**Selecting from crystals of space group P2/m by formation energy**

Our task is to find, among 11 crystals of space group P2/m, a crystal with a formation energy of −0.4025 eV/atom, within 0.0500 eV/atom. Each candidate is calculated in turn with r2SCAN, using GPAW 26.7.0.

Before starting, we list the volume per atom of each candidate, which is known from earlier calculations.

```
candidate   volume per atom (Å³)
CoNiAu2Sn4                19.448
Ti3Ta2Ru5                 14.997
TaW3Si8                   13.730
ZrTi2N3                   10.434
LiGa2Cd                   17.718
TiAl                      16.132
TiTaNb2C4                 10.950
TiNbC2                    10.716
LiGa2Ag                   16.093
LiZnGa2                   15.623
Ru3WO8                    10.659
```

Among crystals of space group P2/m, a larger volume per atom has mostly gone together with a higher formation energy in earlier results. We use this trend to decide which candidate to try next. The first candidate is TiTaNb2C4, and the calculation gives a formation energy of −0.8249 eV/atom. Since the value is too low, the search turns to a larger volume per atom, choosing Ti3Ta2Ru5 (14.997 Å³). It gives −0.6534 eV/atom. To raise the result, a candidate with a larger volume per atom is selected: TiAl (16.132 Å³), giving −0.3685 eV/atom. This crystal thus meets the target of −0.4025 eV/atom within the tolerance, and the search is complete after three runs.